Dependence of the change in volume per atom of MgS (rock salt) on pressure

We determine the pressure at which the change in volume per atom of MgS (rock salt) reaches −3.8 %, within 0.4 %, using PBEsol calculations in Quantum ESPRESSO 7.5. Calculations are available only at 3, 6, 9 and 12 GPa.

At 9 GPa, the first calculation yields −9.0 %. This is below the target, and a single run does not show which way to move, so a second run is made at 3 GPa. It gives −3.5 %. This value falls within the tolerance, and no further runs are needed. By interpolating between the runs, we estimate that exactly −3.8 % corresponds to about 3.33 GPa.